Choosing the strain along [11-20] under uniaxial stress that gives GaP (wurtzite) a target density

For GaP (wurtzite), we look for the strain along [11-20] under uniaxial stress at which the density comes to 3.955 g/cm³, allowing a deviation of 0.004 g/cm³. Each run uses PBE in the unnamed code. Calculations are available only at the following settings: -1.2, 0, +1.2 and +2.4 %.

To start, we try 0 %, which gives 4.008 g/cm³.
The value so far is too high. Because stretching a crystal usually lowers its density, the next setting should lie on the side this indicates, so we try +2.4 %. It gives 3.953 g/cm³.
Here the result meets the target within the tolerance, and the search is complete after two runs.